## Search over strain along [010] under uniaxial stress for a chosen volume per atom of HfNbSi2Ge2 (C2)

Aim of these runs: find the strain along [010] under uniaxial stress at which the volume per atom of HfNbSi2Ge2 (C2) comes to 16.23 Å³ within 0.01 Å³. Method: PBE, program: GPAW. I can only run the calculations at -1, -0.5, 0, +0.5 and +1 %.

At +0.5 % the first run gives 16.36 Å³. Stretching a crystal usually gives it more volume. With the current value too high, that points me to -0.5 %, and the run there gives 16.23 Å³. Close enough to 16.23 Å³. I stop the search after two runs.